A crystal with a chosen surface energy among films with (10-10) faces that contain palladium

This search covers 10 films with (10-10) faces that contain palladium. The target surface energy is 1.689 J/m², within 0.040 J/m². Candidates are calculated one after the other with PBEsol in the unnamed code. The mean nearest-neighbour distance of every candidate is known from earlier calculations:

```
candidate,crystal structure,film,mean nearest-neighbour distance (Å)
PdPt2Sn6(10-10),P-3m1,7.9 Å,2.70
Ag2Pd7(10-10),P-31m,8.3 Å,2.68
FePd(10-10),R-3m,5.4 Å,2.50
Pd3PtTe4(10-10),P-3m1,10.8 Å,2.73
MnPdGe(10-10),P-62m,16.2 Å,2.54
Pd2Si(10-10),P-62m,16.8 Å,2.43
Pd2Ge(10-10),P-62m,17.4 Å,2.50
Pd(10-10),hcp,9.4 Å,2.66
Co2PdSi6(10-10),P-3m1,9.8 Å,2.28
AuPd2Te6(10-10),P-31m,12.3 Å,2.63
```

Guide for the search: in earlier results for films with (10-10) faces that contain palladium, the surface energy is mostly lower where the mean nearest-neighbour distance is larger.

Run 1 is for Co2PdSi6(10-10). It gives 1.863 J/m². Above the target. Next candidate: Pd2Si(10-10), with a larger mean nearest-neighbour distance of 2.43 Å. Result: 1.723 J/m². This crystal is the one sought. The search ends.